**Determination of the pressure that gives Al3Pt2 (P-3m1) a specified product of resistivity and mean free path**

Calculations with PBE in VASP are used to find the pressure that brings the product of resistivity and mean free path of Al3Pt2 (P-3m1) to 16.94 ×10⁻¹⁶ Ω m² within 0.04 ×10⁻¹⁶ Ω m². Calculations are available only at the following settings: 0, 4, 8, 12 and 16 GPa.

The search begins at 0 GPa, which gives 17.14 ×10⁻¹⁶ Ω m².

The first run used the setting at one end of the available range, and its result was too high. Only settings on one side therefore remain, and the next run uses 4 GPa. It gives 16.92 ×10⁻¹⁶ Ω m².

This satisfies the tolerance, and the search is concluded.

Interpolated between the runs, the setting for exactly 16.94 ×10⁻¹⁶ Ω m² is about 3.64 GPa.